Task: find which of 8 crystals with the zinc-blende structure has an estimated Vickers hardness of 26.52 GPa, within 1.00 GPa. The estimated Vickers hardness is calculated for one candidate at a time, with r2SCAN+rVV10 in VASP.

The table lists the bulk modulus for each candidate, from earlier calculations.

| candidate | bulk modulus (GPa) |
|---|---|
| GaN | 195 |
| InN | 142 |
| SiC | 229 |
| InAs | 60 |
| AlSb | 57 |
| BN | 394 |
| SnC | 140 |
| GaSb | 54 |

Earlier results for crystals with the zinc-blende structure show that a higher bulk modulus mostly goes with a higher estimated Vickers hardness. This guides the choice. We start with AlSb. Result: 4.83 GPa. Too low. Next is a crystal with a higher bulk modulus: InN, at 142 GPa. It gives 8.03 GPa. The result is below target. We move to a higher bulk modulus and pick SiC (229 GPa). Result: 30.83 GPa. A straight line through the last two results puts the target at a bulk modulus of about 213 GPa. Of those left, GaN comes nearest (195 GPa). It gives 14.81 GPa. Summary after four runs: the wanted crystal should have a bulk modulus from 195 GPa to 229 GPa. This estimate comes from the results and the search rule. No remaining candidate fits the interval. The best result was 30.83 GPa, for SiC.